Calculations with PBEsol+D3 in SIESTA 5.4.2 are run on one candidate at a time to find which of 13 films with (11-20) faces has an ionisation energy of 6.184 eV, within 0.060 eV. The geometries come from an earlier relaxation with PBE and were kept as they were for the present calculations. For each candidate, the band gap is already available from earlier calculations and is collected in the table that follows.

| candidate | crystal structure | film | band gap (eV) |
|---|---|---|---|
| AlGaO3(11-20) | R3c | 4.9 Å | 1.88 |
| Zn2CdO3(11-20) | P3m1 | 6.7 Å | 1.15 |
| AlGa4Sb5(11-20) | R3m | 4.4 Å | 1.11 |
| Al2InSb3(11-20) | P3m1 | 6.7 Å | 0.17 |
| MgZn4SeS4(11-20) | R3m | 3.9 Å | 3.41 |
| Cd3Hg2SeS4(11-20) | R3m | 4.2 Å | 1.94 |
| InN(11-20) | wurtzite | 10.7 Å | 0.39 |
| InAlN2(11-20) | P3m1 | 5.0 Å | 0.68 |
| MgCd4Se5(11-20) | R3m | 6.5 Å | 1.78 |
| AlIn2P3(11-20) | P3m1 | 6.2 Å | 0.70 |
| MgZnO2(11-20) | P3m1 | 4.9 Å | 2.25 |
| MgZn3Se2S2(11-20) | P3m1 | 8.0 Å | 2.56 |
| GaAlSb2(11-20) | R3m | 13.2 Å | 0.68 |

The choice of candidates followed a trend seen in earlier results for films with (11-20) faces, where a larger band gap mostly comes with a higher ionisation energy.

1. The search starts with InN(11-20), whose ionisation energy comes out at 5.307 eV.
2. Since the value lies below the target, the search moves to a larger band gap and takes MgCd4Se5(11-20) (1.78 eV), which yields 5.691 eV.
3. The value falls short, so MgZn3Se2S2(11-20) is calculated next, as its band gap of 2.56 eV is larger. This gives 5.937 eV.
4. A linear estimate from the last two results suggests a band gap of about 3.34 eV. Among the crystals not yet calculated, MgZn4SeS4(11-20) is the closest, at 3.41 eV, and its result is 6.223 eV.

With this the search ended, since this crystal meets the target of 6.184 eV, after four runs in total.